## Selecting among crystals of space group R-3m by their shear moduli

Using UPET at the PET-OMAD-S level, I search 15 crystals of space group R-3m for a shear modulus of 117 GPa, with a tolerance of 6 GPa, calculating one candidate at a time.

For each candidate, earlier calculations provide the mean nearest-neighbour distance, which I list below.

| candidate | mean nearest-neighbour distance (Å) |
|---|---|
| Zr2AlRh4Pb | 2.636 |
| Cd2TeS | 2.804 |
| InAlN2 | 2.135 |
| BaZn | 3.461 |
| Ba2PI | 3.289 |
| RbLuTe2 | 3.175 |
| WMoO6 | 1.899 |
| GaInSb2 | 2.891 |
| Al3Cu | 2.636 |
| Hf5CN4 | 2.247 |
| Zr2Hf3N5 | 2.240 |
| Al4C3 | 1.967 |
| TiMoN2 | 2.103 |
| Cu2AgPt | 2.651 |
| TaV2B6 | 1.930 |

In earlier results for crystals of space group R-3m, candidates with a larger mean nearest-neighbour distance mostly showed a lower shear modulus. I choose the next candidate accordingly.

1. The first candidate is GaInSb2, for which I obtain 16 GPa.
2. Too low. A crystal with a smaller mean nearest-neighbour distance comes next, namely TiMoN2 at 2.103 Å, which gives 118 GPa.

I therefore take this crystal as the one I was looking for, since its result meets the target within the tolerance. In total I made two runs.